## Biaxial strain in the (0001) plane needed for a chosen minimum direct gap in Na3LiS4 (P-3m1)

At what biaxial strain in the (0001) plane does the minimum direct gap of Na3LiS4 (P-3m1) reach 2.285 eV, within 0.010 eV? Calculations with HSE06@PBE in GPAW were used to find out. Structures were relaxed with PBEsol first, and the properties were then calculated on those fixed structures with a different method. Calculations are available only at the following settings: -2.4, -1.2, 0, +1.2 and +2.4 %.

A first calculation at 0 % yields 2.415 eV. The value is above the target. With only one point the direction is not yet known, so we tried -2.4 % next and got 2.280 eV. This is within the tolerance of the target, so the search stops here after two runs.